# A target minimum direct gap among crystals of three elements

Calculations with optB86b-vdW in VASP 6.6.1 are run on 15 crystals of three elements in turn. The aim is a minimum direct gap of 4.4 eV. The tolerance is 0.2 eV. PBEsol was used for an earlier relaxation of the crystal structures.

Each candidate's mean atomic mass is available before the search starts. The values are as follows.

```
candidate  structure  mean atomic mass (u)
TaSbO5          I4mm                 54.67
SnC2O6          C222                 26.53
Ba3Sc2O6      I4/mmm                 54.35
ScInN2          R-3m                 46.95
NbInO4          P2/c                 45.29
In3BN4            Pm                 51.41
Mg5Sn2O7        C2/m                 33.64
CsGeI3           R3m                117.25
Ge2N2O            Cc                 37.85
ZrSiO4        I4_1/a                 30.55
Ti2SnO6         C222                 34.49
KHF2          I4/mcm                 19.53
GaInO3           R-3                 46.51
YNbO4           P2/c                 40.97
Cs4PCl         P-6m2                 99.68
```

Among crystals of three elements, a higher mean atomic mass mostly goes with a smaller minimum direct gap. The search uses this to choose the next candidate.

The search starts with YNbO4. The result is 3.7 eV. This result is too low. The next candidate therefore has a lower mean atomic mass. It is ZrSiO4, with a mean atomic mass of 30.55 u. Its result is 4.4 eV. The sought crystal has been found. No further candidates are checked.